**A screen of crystals that contain germanium by elastic constant C12**

The target is an elastic constant C12 of 47 GPa, within 1 GPa. There are 10 crystals that contain germanium to choose from. Candidates are calculated one by one, using r2SCAN+D3(BJ) in VASP.

Earlier calculations give the volume per atom of each candidate. The table lists them.

```
candidate  structure  volume per atom (Å³)
MgGeAs2        I-42d                 24.26
La2GeI2         R-3m                 37.56
GeS2        P4_2/nmc                 22.21
GeSeS           P3m1                 21.24
La2GeCl2        R-3m                 30.58
Si2GeC         I-42d                 14.78
GeBiTe3        P-31m                 34.08
AlGePS          P3m1                 21.78
Rb2GeF6        P-3m1                 15.27
InGeTe3        P-31m                 31.91
```

The choice is guided by earlier results. In crystals that contain germanium, the volume per atom and the elastic constant C12 mostly move in opposite directions. A larger volume per atom points to a lower elastic constant C12.

Start with La2GeI2. The calculation gives 16 GPa.

The value falls short. So the search moves to a smaller volume per atom. Next is MgGeAs2, with 24.26 Å³. It yields 47 GPa.

The value lies within the tolerance. The crystal we wanted has been found.